Calculations with MACE-MPA-0 in MACE are carried out at several settings of strain along [1-100] under uniaxial stress in order to determine where the volume per atom of LaIr3Ge2 (P6/mmm) reaches 17.92 Å³, within 0.02 Å³. The set of admissible settings is restricted to -1.5, 0, +1.5 and +3 %.

The search begins at −1.5 %, where the result is 17.80 Å³.

With the value too low, the relation that stretching a crystal usually gives it more volume determines the side on which to continue. The run at +1.5 % returns 18.06 Å³.

The straight line through the two latest results crosses the target at about −0.1 %. Accordingly, the next run is made at 0 %, the closest available setting. It gives 17.93 Å³.

This value agrees with the target of 17.92 Å³ within the tolerance, so no further run is required.